# On the dependence of the density of KLaTiO4 (P4/nmm) on biaxial strain in the (001) plane

At which biaxial strain in the (001) plane does the density of KLaTiO4 (P4/nmm) reach 4.905 g/cm³, within 0.007 g/cm³? Calculations with PBEsol in VASP are used to answer this. Calculations are available at -1.6, -0.8, 0, +0.8 and +1.6 % and at no other settings.

A first calculation is made at −0.8 % and returns 4.954 g/cm³. It is known that stretching a crystal usually lowers its density. Given a value that is too high, the search turns to 0 %, where the result is 4.921 g/cm³. Still short of the target after a step in the correct direction, the search continues at +1.6 %, which gives 4.851 g/cm³. The runs at 0 % and +1.6 % fall on either side of the target. Accordingly, the next run is placed at +0.8 %, and it yields 4.887 g/cm³. For the target of 4.905 g/cm³, the search ends without a match. The adjacent settings 0 % and +0.8 % fall on either side of it, neither within the tolerance. Closest is 0 %, at 4.921 g/cm³, and a straight line between the two results meets the target near +0.38 %.